### Choice of strain along [001] under uniaxial stress to reach a specified volume per atom for HfN (rock salt)

The aim is to find the strain along [001] under uniaxial stress at which the volume per atom of HfN (rock salt) reaches 11.44 Å³, to within 0.01 Å³. This is answered with PBEsol calculations in Quantum ESPRESSO. Calculations can be run only at the following settings: 0, +1, +2 and +3 %.

At +3 %, the starting point, the result is 11.61 Å³. It is known that stretching a crystal usually gives it more volume. With the present value too high, the search therefore moves to +1 %, which returns 11.44 Å³. With 11.44 Å³ at +1 %, the target of 11.44 Å³ is met. The search is complete after two runs.